Finding the pressure that gives TaNbC2 (P-6m2) a chosen lattice parameter a

We want to know at which pressure the lattice parameter a of TaNbC2 (P-6m2) reaches 3.631 Å, within 0.005 Å. We answer this with PET-OMAD-S calculations in UPET. Runs are available at 0, 5, 10 and 20 GPa and at no other settings.

We begin at 0 GPa and obtain 3.684 Å. The value obtained so far is too high. Since pressure usually shortens the lattice parameters, the next run uses 10 GPa, which gives 3.632 Å. The result is close enough to the target of 3.631 Å, and no further runs are needed.